We want to know at what biaxial strain in the (0001) plane the density of In2O3 (R-3c) comes to 6.87 g/cm³, give or take 0.01 g/cm³. To find out, we run PBE in VASP. The available settings are 0, +1.2, +2.4 and +3.6 %. Nothing in between can be computed.

We start at +3.6 % and get 6.69 g/cm³. A value that is too low has to be corrected, and because stretching a crystal usually lowers its density, the correction means going to +1.2 %. That run gives 6.86 g/cm³. This is within the tolerance of the target, so the search stops here.